Selecting from crystals of space group I4/m by longitudinal speed of sound

Using SevenNet 0.13.0 with SevenNet-l3i5, we go through 10 crystals of space group I4/m, one at a time, to find a longitudinal speed of sound of 3.5 km/s within 0.1 km/s. The table below lists the volume per atom for every candidate, taken from earlier calculations.

| candidate | volume per atom (Å³) |
|---|---|
| Ba2HfPbO6 | 15.592 |
| CrNi4 | 10.921 |
| Ta4VN5 | 10.543 |
| VW4N5 | 10.107 |
| Hf5Se4 | 21.862 |
| Nb5Se4 | 19.247 |
| Ru4W | 14.405 |
| Zr5Se4 | 22.775 |
| Pd4W | 15.185 |
| CdSn4Se5 | 26.938 |

In earlier results for crystals of space group I4/m, volume per atom and longitudinal speed of sound mostly move in opposite directions: a larger volume per atom tends to mean a lower longitudinal speed of sound. The first candidate is Pd4W, with a longitudinal speed of sound of 4.5 km/s. Since the result is above the target, we pick a crystal with a larger volume per atom, namely Hf5Se4 (21.862 Å³). It gives 3.5 km/s. That is a hit: Hf5Se4 gives 3.5 km/s, close enough to 3.5 km/s, found after two runs.